Using MACE-MPA-0 in MACE 0.3.16, the biaxial strain in the (001) plane was adjusted from run to run to bring the volume per atom of CdPbTe2 (C2/m) to 31.612 Å³, within 0.030 Å³. The available settings are limited to -1.5, -1, -0.5 and 0 %.

Starting at 0 %, the value obtained is 31.972 Å³. The value so far is too high. Since stretching a crystal usually gives it more volume, the next run used −0.5 %, which gave 31.786 Å³. Drawing a straight line through the last two results puts the target near −0.97 %. At −1 %, the nearest setting available, the value is 31.597 Å³. The value is accepted, being within the tolerance, and the search ends.